We want a crystal among 9 films with (10-10) faces that contain germanium whose electron affinity is 3.63 eV to within 0.08 eV. Each candidate is calculated separately with PBEsol in GPAW 26.7.0. Each candidate's band gap is already available from earlier calculations, as shown here.

| candidate | crystal structure | film | band gap (eV) |
|---|---|---|---|
| Ge3Sn(10-10) | P-3m1 | 3.6 Å, H-capped | 1.112 |
| GeSn(10-10) | wurtzite | 7.5 Å, H-capped | 0.777 |
| SiGe3(10-10) | P6_3mc | 13.7 Å, H-capped | 0.566 |
| SiGe(10-10) | wurtzite | 10.1 Å, H-capped | 0.740 |
| GeC(10-10) | wurtzite | 11.2 Å, H-capped | 2.510 |
| Ge(10-10) | P6_3/mmc | 13.9 Å, H-capped | 0.421 |
| SiGe2Sn(10-10) | P6_3mc | 10.7 Å, H-capped | 0.393 |
| SiGe5C6(10-10) | P31m | 14.3 Å | 0.295 |
| K2GeF6(10-10) | P-3m1 | 19.5 Å | 5.970 |

In earlier results on films with (10-10) faces that contain germanium, the electron affinity was mostly smaller for those with a larger band gap. This trend guides the choice. K2GeF6(10-10) is calculated first and gives 1.38 eV. The value is too low. Moving to a smaller band gap, we take Ge3Sn(10-10), whose band gap is 1.112 eV, and obtain 3.62 eV. This crystal is the match, and the search concludes.